### The formation energy of TiSi3O8 (P3m1) as a function of share of Si replaced by Sn: locating a target value

At which share of Si replaced by Sn does TiSi3O8 (P3m1) reach a formation energy of -2.89 eV/atom, within 0.06 eV/atom? We determine this by PBEsol calculations with VASP. In this protocol, the allowed settings are fixed to 0, 33.3, 66.7 and 100 %. Intermediate settings cannot be run.

The first run, at 33.3 %, gives -2.50 eV/atom. The value is above the target. A single run does not show the direction, so we try 100 % next and obtain -1.71 eV/atom. The last two runs, joined by a straight line, point to roughly 0 %. At 0 %, the nearest setting available, the result is -2.90 eV/atom. The target is reached within the tolerance after three runs, and the search is complete.

The table below lists every run described above, in the order in which it was made.

| share replaced (%) | formation energy (eV/atom) |
|---|---|
| 33.3 | -2.50 |
| 100 | -1.71 |
| 0 | -2.90 |